For TiN (rock salt), which uniaxial strain along y gives a volume per atom of 9.75 Å³? A result within 0.02 Å³ counts. We find out with PBEsol in the unnamed plane-wave code. Pick from 0, +0.73, +3.85 and +4.99 %. Those are the only settings we can run.

At 0 %, the first run gives 9.29 Å³. With the value too low, we look to what we know: stretching a crystal usually gives it more volume. This points to +3.85 %, which gives 9.64 Å³. Draw a straight line through the last two results. It hits the target near +5.06 %. We run at +4.99 %, the closest setting we have, and get 9.75 Å³. At +4.99 %, the value is 9.75 Å³. That meets the target of 9.75 Å³. It took three runs.